The target is a density of states near the Fermi level of 0.21 states/eV per atom, with a tolerance of 0.01 states/eV per atom, among 8 crystals that contain silicon. Each candidate is calculated in turn with optB88-vdW in VASP. Before these calculations, the crystal structures had been relaxed with LDA. For each candidate, the table gives the mean atomic mass, which is known beforehand.

```
candidate    structure  mean atomic mass (u)
SnGeSiC           P3m1                  57.9
SiSn2C             R3m                  69.4
Si3Ge4Sn          P3m1                  61.7
SiPb2C             R3m                 113.6
SiGe2C             R3m                  46.3
Si3Ge2Sn2C3        R3m                  50.3
Ni4Si3Ge            Pm                  49.0
HfSiSnC           P3m1                  84.3
```

The choice of candidates follows a pattern seen in earlier results for crystals that contain silicon: a higher mean atomic mass mostly comes with a higher density of states near the Fermi level.

The first candidate is SiGe2C, and its density of states near the Fermi level comes out as 0.13 states/eV per atom. With the result too low, Si3Ge4Sn follows, having a higher mean atomic mass of 61.7 u. It gives 0.10 states/eV per atom. This does not fit the rule of thumb: the result for Si3Ge4Sn is further from the target, showing that mean atomic mass alone does not settle it. The search continues. Since the value is below the target, a candidate with a higher mean atomic mass is chosen: HfSiSnC, at 84.3 u. Its result is 0.38 states/eV per atom. Following a straight line through the previous two results, a mean atomic mass of about 70.6 u should hit the target. The candidate nearest to that is SiSn2C (69.4 u), giving 0.21 states/eV per atom. Here the search is complete. This is the crystal that matches 0.21 states/eV per atom.